Tuning Zr3Si3N8 (R3) to a wanted in-plane stress by varying the biaxial strain in the (0001) plane

We want the biaxial strain in the (0001) plane at which Zr3Si3N8 (R3) has an in-plane stress of 5.45 GPa, give or take 0.70 GPa. The runs below use PET-OMAD-S in UPET 0.3.1. For this one, runs can be done at -2.4, -1.2, +1.2 and +2.4 % and nowhere in between.

I started at +1.2 %, which gives 2.92 GPa.

The value so far is too low. Since more stretching needs more tensile stress, the next setting to try is +2.4 %, and that gives 5.58 GPa.

The result is within the tolerance around the target, which ends the search after two runs.